**GaInSbP (P3m1): finding the pressure for a given lattice parameter c**

Which pressure gives GaInSbP (P3m1) a lattice parameter c of 6.9006 Å, within 0.0090 Å? Runs with PBEsol in Quantum ESPRESSO settle this. The available settings are 0, 1.5, 3 and 6 GPa. Runs cannot be performed anywhere else.

At 0 GPa the result is 6.9531 Å. So far the result is too high, and pressure usually shortens the lattice parameters. This points to 1.5 GPa, where we obtain 6.8997 Å.

That lies within the tolerance, and the search is complete after two runs. Interpolation between the runs puts the exact value of 6.9006 Å at about 1.47 GPa.